This memo sets out a search among 12 crystals of space group R3 for a band gap of 3.683 eV within 0.100 eV, calculating one candidate at a time with rSCAN in GPAW. Before these calculations, all structures had been relaxed using PBE.

The candidates and their known mean atomic masses are listed below.

| candidate | mean atomic mass (u) |
|---|---|
| NaLiNb2O6 | 31 |
| Sc3AlO6 | 26 |
| Mg2SiSnO6 | 29 |
| CrFe3O6 | 32 |
| NaLiTaNbO6 | 40 |
| FeRe3Si4 | 91 |
| NaLiTa2O6 | 49 |
| AlGa2InO6 | 38 |
| AlIn3O6 | 47 |
| AlBi3O6 | 75 |
| LiSn2SbO6 | 46 |
| KLiTa2O6 | 50 |

Earlier results for crystals of space group R3 show that those with a higher mean atomic mass mostly have a smaller band gap. This guides the choice of candidates. Starting with Sc3AlO6, the band gap comes out at 4.839 eV. Being too high, this points towards a higher mean atomic mass. The candidate NaLiTaNbO6, with a mean atomic mass of 40 u, gives 3.642 eV. This crystal fits the target, and the search stops here.